Which of 9 potassium vacancies has a defect formation energy of 2.148 eV, within 0.080 eV? We calculate the defect formation energy for one candidate at a time, with MACE-MPA-0+D3(BJ) in MACE. The table below shows the outward shift of the neighbours for each candidate, taken from earlier calculations.

```
candidate  crystal structure                                     defect  mean outward shift of neighbours (Å)
K4NaCl5                 I4/m                K vacancy, cell of 29 atoms                                  0.13
CsK3Cl4                Pm-3m                K vacancy, cell of 31 atoms                                  0.19
KBe2BO3F2                R32                K vacancy, cell of 35 atoms                                  0.14
RbKSn2O3                R-3m                K vacancy, cell of 27 atoms                                  0.15
K2TaNbO6              P4/mmm                K vacancy, cell of 29 atoms                                  0.02
KLaTi2O6                Amm2                K vacancy, cell of 39 atoms                                  0.02
KBr                CsCl type                K vacancy, cell of 31 atoms                                  0.09
K2CaC2O6                R-3m                K vacancy, cell of 32 atoms                                  0.13
K6Si2O7               P2_1/c  K vacancy (site 2 of 3), cell of 29 atoms                                  0.14
```

Earlier results for potassium vacancies show that those with a larger outward shift of the neighbours mostly have a lower defect formation energy. We use this to guide the choice. The search begins with the K vacancy in K2CaC2O6, at a defect formation energy of 3.545 eV. The result lies above the target. The next candidate needs a larger outward shift of the neighbours. We take the K vacancy in RbKSn2O3 (0.15 Å) and get 2.137 eV. This crystal meets the target. No further calculation is needed.